In this protocol the pressure is varied until the lattice parameter c of Ti2O (CdI2 type), calculated with PBE in GPAW 26.7.0, matches 4.8132 Å within 0.0020 Å. Within the present set of calculations, the setting can take only the values 0, 2, 4 and 6 GPa, and values in between are not accessible.

The search opens with a run at 4 GPa, which gives 4.7837 Å. As the current result is too low and pressure usually shortens the lattice parameters, the search continues on the side this indicates, with 0 GPa. That run gives 4.8130 Å. That is close enough to the target, so the search stops at this point, having taken two runs.